Al3As2PO12 (C2): strain along [001] under uniaxial stress required for a target transverse strain

At which strain along [001] under uniaxial stress does the transverse strain of Al3As2PO12 (C2) come to -0.18 %, within 0.04 %? This is determined with PBE in VASP 6.6.1. Calculations are available only at -1.6, -0.8, +0.8 and +1.6 %.

At -1.6 %, the first run yields 0.39 %.

As a crystal that is stretched in one direction usually shrinks across it and the result so far is too high, the search moves to +0.8 %, giving -0.18 %. The target of -0.18 % is thus met within tolerance, after two runs.